Calculations with r2SCAN+rVV10 in the unnamed code, one candidate at a time, are to find which of 10 crystals of four elements has a shear modulus of 47.11 GPa within 3.00 GPa. Earlier calculations give the formation energy of each candidate, as listed in the table below.

```
candidate           formation energy (eV/atom)
MgHfAl2O6 (P4/mmm)                     -2.9743
AlGaPN (P3m1)                          -0.5090
MgHf2ZnO6 (R3)                         -3.1681
ZrTiSn2O6 (R3m)                        -2.6057
Pb3TeSeS (P3m1)                        -0.6209
GaIn3Se3S (Pm)                         -0.6705
Ba2SiN2Cl2 (C2/m)                      -1.6581
ZrGePb2O6 (Amm2)                       -2.1887
Ba2TiPbO6 (Fm-3m)                      -2.7419
ZrTiPb2O6 (P4mm)                       -2.6842
```

Among crystals of four elements, a higher formation energy has mostly come with a lower shear modulus in earlier results, which guides the selection.

First, ZrTiPb2O6 is calculated, giving 52.43 GPa.

Too high. Moving to a higher formation energy, the next candidate is ZrTiSn2O6 (-2.6057 eV/atom), which gives 45.19 GPa.

The result meets the target of 47.11 GPa within the tolerance, so this is the crystal sought.